The aim is to determine the biaxial strain in the (100) plane at which the maximum zone-centre phonon frequency without LO shift of MgGeP2 (I-42d) reaches 399 cm⁻¹ to within 1 cm⁻¹. The question is addressed through calculations with r2SCAN in the unnamed plane-wave code. Runs were possible at -2, -1, 0, +1 and +2 % only, and the discussion below is confined to these settings.

As a starting point, the calculation at 0 % gives 389 cm⁻¹. Because the value is too low and one run does not show which way to move, a second setting, −2 %, is tried. The result there is 398 cm⁻¹. The deviation from the target is within the tolerance. The search is accordingly complete after two runs.